Task: find, among 11 crystals of space group P2 that contain oxygen, a crystal whose minimum optical phonon frequency is 104 cm⁻¹ (tolerance 3 cm⁻¹). Method: PET-OMAD-S, program: UPET 0.3.1, one candidate per run. The candidates, with their known mean atomic mass:

| candidate | mean atomic mass (u) |
|---|---|
| ZnCuW2O8 | 52.0 |
| TaAl2BiO8 | 47.7 |
| ZnCdW2O8 | 56.1 |
| TaAl2SbO8 | 40.4 |
| MgZnW2O8 | 48.8 |
| TaAl2PO8 | 32.8 |
| TaVAl2O8 | 34.5 |
| CaZnW2O8 | 50.1 |
| LiAlW2O8 | 44.1 |
| CdHgW2O8 | 67.4 |
| CdCuW2O8 | 56.0 |

Earlier results for crystals of space group P2 that contain oxygen show that those with a higher mean atomic mass mostly have a lower minimum optical phonon frequency. This guides the choice of the next candidate. The search begins with TaAl2SbO8, which gives 143 cm⁻¹. The last result is too high, so the next candidate has a higher mean atomic mass: CaZnW2O8, with 50.1 u. It gives 65 cm⁻¹. Fitting a straight line to the last two results gives a mean atomic mass of roughly 45.2 u. Of those left, LiAlW2O8 (44.1 u) is nearest, and its value is 102 cm⁻¹. The tolerance is met, and the search ends with this crystal.